# Locating a target formation energy among crystals of space group Pnma

Calculations with PET-OMat-S in UPET 0.3.1 are made for one candidate at a time, to find which of 13 crystals of space group Pnma has a formation energy of -0.7234 eV/atom within 0.0400 eV/atom. Earlier calculations give the following values of the mean nearest-neighbour distance for the candidates.

```json
[
  {"candidate": "TaIrSi", "mean nearest-neighbour distance (Å)": 2.50},
  {"candidate": "SrBr2", "mean nearest-neighbour distance (Å)": 3.13},
  {"candidate": "Ni3Sn2", "mean nearest-neighbour distance (Å)": 2.54},
  {"candidate": "CoReP", "mean nearest-neighbour distance (Å)": 2.22},
  {"candidate": "NiReP", "mean nearest-neighbour distance (Å)": 2.26},
  {"candidate": "YP2", "mean nearest-neighbour distance (Å)": 2.62},
  {"candidate": "HfMnSi", "mean nearest-neighbour distance (Å)": 2.49},
  {"candidate": "SrCaGe", "mean nearest-neighbour distance (Å)": 3.14},
  {"candidate": "LaSi", "mean nearest-neighbour distance (Å)": 2.83},
  {"candidate": "CsGeBr3", "mean nearest-neighbour distance (Å)": 2.94},
  {"candidate": "CsSnBr3", "mean nearest-neighbour distance (Å)": 3.09},
  {"candidate": "CuAsS", "mean nearest-neighbour distance (Å)": 2.29},
  {"candidate": "PdSi", "mean nearest-neighbour distance (Å)": 2.46}
]
```

Earlier results for crystals of space group Pnma indicate that a larger mean nearest-neighbour distance mostly comes with a lower formation energy, and the candidates are chosen with this in mind.

TaIrSi is calculated first and yields -0.8134 eV/atom.

As the value is too low, PdSi is calculated next, its mean nearest-neighbour distance being smaller at 2.46 Å. The result is -0.5254 eV/atom.

The result exceeds the target, and a candidate with a larger mean nearest-neighbour distance is therefore chosen, namely HfMnSi (2.49 Å). It yields -0.7133 eV/atom.

This crystal matches the target of -0.7234 eV/atom, and the search is stopped.